At which strain along [0001] under uniaxial stress does the band gap of RbSn2P3O12 (R-3) come to 3.529 eV? We accept results within 0.008 eV. The calculations use LDA in CP2K. The crystal structures were relaxed with r2SCAN before these calculations. Only the following settings are possible for the runs: -0.8, 0, +0.8 and +1.6 %.

We start at 0 %. The result is 3.514 eV. This is below the target. We cannot yet tell which way to move. A second run at −0.8 % gives 3.555 eV. The search ends without a match. The target is 3.529 eV. The results for −0.8 % and 0 % lie on either side of it, but neither is close enough. The best is 0 %, which gave 3.514 eV. Linear interpolation puts the target at about −0.29 %.